# Finding a wanted transverse speed of sound among crystals that contain niobium

This section searches 11 crystals that contain niobium for a crystal with a transverse speed of sound of 4.91 km/s, allowing a deviation of 0.10 km/s. Calculations with PET-OMat-S in UPET 0.3.1 are carried out for one candidate after another.

From earlier calculations, the volume per atom is known for every candidate. The values are shown below.

```
candidate,structure,volume per atom (Å³)
Nb2CoNi,Pmmm,14.3
Nb5TeSeS2,Cm,18.8
Ti2NbGe6,C222,16.3
Ti4NbN5,Immm,9.9
Nb8Ni2SiSb,P422,17.1
Ti2NbCN2,P3m1,10.3
NbWAs2P2,Cm,16.9
Nb4AsP3,Pmm2,16.6
Hf2TiNbSi4,Pmmm,16.6
NbMo2CN2,P3m1,10.6
NbWSi2Ge2,Cmmm,15.1
```

The choice is guided by earlier results for crystals that contain niobium, in which a larger volume per atom was mostly accompanied by a lower transverse speed of sound.

The first candidate is NbMo2CN2, whose transverse speed of sound comes out as 4.73 km/s. The value falls short of the target. The next choice is Ti4NbN5, which has a smaller volume per atom of 9.9 Å³, and the calculation gives 4.95 km/s. Since this result is within the tolerance of the target value, the search among the candidates is complete.